Among 9 crystals that contain gallium, one with an effective hole mass of 0.269 mₑ, to within 0.060 mₑ, is sought. Each candidate is calculated in turn with PBE in VASP.

Below is the band gap of each candidate, taken from earlier calculations.

```
candidate,band gap (eV)
GaInN2 (Pmn2_1),0.312
ScAlGa2N4 (Cmm2),1.409
Al3GaB2P6 (Cm),0.708
Al2Ga2GeO8 (C2/m),2.815
Lu4Al3GaO12 (R3),3.826
ScAl2Ga3As6 (P31m),0.672
Sc3AlGa2B2N8 (C2),2.439
Sc2AlGaS6 (R3),1.483
Al2Ga3In3P8 (P3m1),0.807
```

The choice among crystals that contain gallium is guided by earlier results. Within crystals that contain gallium, a larger band gap mostly comes with a larger effective hole mass.

The search starts with ScAlGa2N4, which gives 0.447 mₑ.

With the value too high, the next candidate is Al2Ga3In3P8, with a smaller band gap (0.807 eV). It yields 0.292 mₑ.

The search ends with this crystal, which meets the target of 0.269 mₑ after two runs.